The film height of SbAsTe2S (single layer) is to be brought to 6.73 Å, within 0.02 Å, by adjusting the biaxial strain in its plane. Each run is a PET-MAD-S 1.6 calculation in UPET. Only the settings -1.5, 0, +1.5 and +3 % may be used for the runs.

The search begins at 0 %, which gives 6.85 Å. The result lies above the target. To learn which way to go, a second calculation is made at +3 %, giving 6.64 Å. Drawing a straight line through the two latest results gives roughly +1.7 %. The run is made at +1.5 %, the nearest available, and returns 6.74 Å. That result lies within the tolerance, and the search is complete.